Electron affinity across single layers: locating a target value

To find a crystal with an electron affinity of 2.036 eV within 0.090 eV among 11 single layers, candidates are calculated one after another with r2SCAN in GPAW 26.7.0. The table below lists the band gap of every candidate, taken from earlier calculations.

```
candidate,band gap (eV)
AlGaTe2,1.648
Pb8Se5S3,1.788
Pt3Se4S2,1.577
TlF,4.011
BaIn2Te4,0.914
ZrI2,0.526
AlGa3Te4,1.358
AuBr,2.348
HfGeO3,3.139
Pt2SnSe4S2,1.922
AlN,3.462
```

Among single layers, a larger band gap mostly goes with a smaller electron affinity, according to earlier results. The search uses this trend to pick the next candidate.

Calculation starts with Pt2SnSe4S2, whose electron affinity comes out at 4.351 eV. The value is too high, which points to a larger band gap. The next candidate, TlF at 4.011 eV, gives 2.098 eV. This crystal meets the target of 2.036 eV, so the search ends after two runs.